At which pressure does the minimum optical phonon frequency of TiTaRu2 (Heusler) come to 178.68 cm⁻¹, within 0.90 cm⁻¹? This is determined here with revPBE calculations carried out in SIESTA. Only the settings 0, 3, 6 and 12 GPa are available for the runs.

The initial run is made at 6 GPa and gives 171.37 cm⁻¹. This falls short of the target. To learn which way the setting has to go, a second run is made at 3 GPa, giving 165.93 cm⁻¹.

By a linear estimate from the two most recent runs, the target lies at about 10.0 GPa. The calculation at the nearest available setting, 12 GPa, gives 178.34 cm⁻¹. This is close enough to the target to end the search, which took three runs in total.